The question is which of 11 crystals of three elements comes within 0.100 g/cm³ of a density of 3.880 g/cm³. Calculations with PBE+D3(BJ) in VASP 6.6.1 check one candidate at a time. Already known for each candidate is the mean atomic mass, listed here:

| candidate | mean atomic mass (u) |
|---|---|
| ZrVS4 (P-6m2) | 45 |
| Al4Te3Se3 (P2/m) | 73 |
| TaVS5 (Pmm2) | 56 |
| Mg2PCl (R3m) | 29 |
| VMoS4 (Pmma) | 46 |
| Ga4Se3S (P-6m2) | 68 |
| Ge2Se3S (Cm) | 69 |
| GaCuS2 (P-6m2) | 49 |
| TaPtS4 (P2/m) | 84 |
| W2TeSe3 (Pmc2_1) | 122 |
| Ta2WS6 (Cm) | 82 |

Earlier results for crystals of three elements show a trend: the mean atomic masses and densities mostly rise together. This trend steers the choice of the next candidate.

The first candidate is Ge2Se3S, with a density of 4.164 g/cm³.

The value is too high. Next comes Ga4Se3S, with a lower mean atomic mass of 68 u, and it gives 4.814 g/cm³.

The rule of thumb fails for Ga4Se3S, whose result lies further from the target. Other factors than the mean atomic mass matter too. Since the value is too high, we choose TaVS5, whose mean atomic mass is lower at 56 u. Its result is 3.909 g/cm³.

This is the crystal sought. The search takes three runs in all.